# Finding a crystal with a set density of states near the Fermi level among crystals that contain carbon

To find the crystal among 10 crystals that contain carbon whose density of states near the Fermi level is 0.54 states/eV per atom, within 0.02 states/eV per atom, the candidates were calculated one by one with SIESTA at the PW91 level. The crystal structures used here had already been relaxed with r2SCAN before these calculations were carried out.

Each candidate is listed below together with its mean atomic mass, which was known in advance.

```
candidate  structure  mean atomic mass (u)
ZrC        rock salt                 51.62
Nb2SiC          Pmmn                 56.48
TiWSiC           R3m                 67.95
ZrHfC2        P4/mmm                 73.43
NbWSiC           R3m                 79.21
ZrMoCN           R3m                 53.30
HfMoCN           R3m                 75.11
Si6SnC3           Cm                 32.33
TaWSiC           R3m                101.22
TiMoCN           R3m                 42.46
```

Previous results for crystals that contain carbon reveal a tendency for a higher mean atomic mass to accompany a higher density of states near the Fermi level, and the candidates were chosen with this in mind.

Starting with TiWSiC, the density of states near the Fermi level comes out as 0.72 states/eV per atom. Because the last result is too high, ZrMoCN was taken next, as its mean atomic mass of 53.30 u is lower, and the calculation gives 0.39 states/eV per atom. A linear estimate from the last two results places the target near a mean atomic mass of 59.96 u. Among the candidates left, Nb2SiC is closest at 56.48 u, and its result is 0.55 states/eV per atom. That is within the tolerance, which identifies this crystal as the one being searched for.